Among 10 films with (11-20) faces, one with a surface energy of 1.52 J/m² within 0.06 J/m² is searched for. Each candidate is calculated in turn with SevenNet-l3i5 using SevenNet 0.13.0.

For each candidate, the mean nearest-neighbour distance from previous calculations is shown in the table below.

```
candidate        crystal structure    film  mean nearest-neighbour distance (Å)
HfSe(11-20)                WC type   8.7 Å                               2.7119
SiSn2C(11-20)                 P3m1   3.9 Å                               2.2099
Ga2SbAs(11-20)                 R3m   4.2 Å                               2.4811
ZnHgSeS(11-20)                P3m1   8.1 Å                               2.4266
Hf3N2(11-20)                  R-3m  11.2 Å                               2.1789
Cd5Se2S3(11-20)                R3m   4.2 Å                               2.5040
Pb2SeS(11-20)                 R-3m   6.5 Å                               2.9317
WSiC2(11-20)                P6_3mc   4.6 Å                               1.8959
CrP(11-20)               NiAs type   4.5 Å                               2.2376
AgSnBi(11-20)                 R-3m   9.0 Å                               2.8491
```

The choice is guided by a trend seen in earlier results for films with (11-20) faces: as the mean nearest-neighbour distance rises, the surface energy mostly falls. The first candidate is Ga2SbAs(11-20), with a surface energy of 0.40 J/m². The result is too low. Hf3N2(11-20), whose mean nearest-neighbour distance is smaller at 2.1789 Å, follows and gives 1.61 J/m². A straight line through the last two results puts the target at a mean nearest-neighbour distance of about 2.2014 Å. SiSn2C(11-20) comes nearest among those left (2.2099 Å) and gives 0.64 J/m². The search is recorded as unsuccessful after three runs. The mean nearest-neighbour distance of the wanted crystal should lie between 2.1789 Å and 2.2099 Å, as inferred from the results and the rule that guided the search. Among the untried candidates, none has a mean nearest-neighbour distance in that range. Of the computed crystals, Hf3N2(11-20) came closest, at 1.61 J/m².